The aim was a band gap of 2.17 eV for LuAlGa2O6 (Cm), within 0.04 eV, by adjusting the biaxial strain in the (001) plane. All runs were PBE+D3(BJ) calculations in GPAW 26.7.0. The crystal structures themselves come from an earlier relaxation with PBE. Bear in mind that the only settings available for runs are -3, -1.5, 0, +1.5 and +3 %.

To begin with I did a run at 0 % and got 2.48 eV. Too high, then, though from one point there's no telling which way to go. I therefore did a second run at +3 %, which came out at 2.09 eV. The target lies between the results at 0 % and +3 %, so the next run was at +1.5 %, in between. It gave 2.31 eV. None of the available settings gets within the tolerance. The target of 2.17 eV sits between the results for +1.5 % and +3 %, adjacent settings, and the better of them is +3 % with 2.09 eV. A linear interpolation suggests the target would be reached at about +2.5 %.